## Search for a target transverse speed of sound among crystals that contain nickel

Calculations with MACE-MPA-0 in MACE 0.3.16, made for one candidate at a time, are used to identify which of 11 crystals that contain nickel has a transverse speed of sound of 3.46 km/s, within 0.04 km/s.

The following table lists the volume per atom of each candidate, known from earlier calculations.

| candidate | structure | volume per atom (Å³) |
|---|---|---|
| Mn2FeCo2Ni7 | Pm | 11.34 |
| MnCo2Ni2Pt2Ru | P4/mmm | 13.07 |
| In3CoNi2 | Cmmm | 17.57 |
| CoNi6Pt | Pmm2 | 11.61 |
| Ga2CoNi | P4mm | 12.21 |
| TaCo8NiMo2 | Pmm2 | 11.79 |
| MnFe2Ni9 | Cmmm | 11.25 |
| MnNiPdPt | Pmmm | 14.04 |
| Fe2CoNiB4 | Pm | 7.82 |
| Ta2Ni3 | P4/nmm | 13.83 |
| Co2Ni2RuSi10 | R3m | 13.54 |

Guided by earlier results for crystals that contain nickel, in which a larger volume per atom mostly came with a lower transverse speed of sound, the search picks its candidates accordingly.

1. The search starts with MnNiPdPt, whose transverse speed of sound is found to be 2.43 km/s.
2. Because the last result is too low, MnFe2Ni9 is chosen next for its smaller volume per atom, 11.25 Å³. It yields 3.44 km/s.

That crystal meets the target of 3.46 km/s, and the search stops here.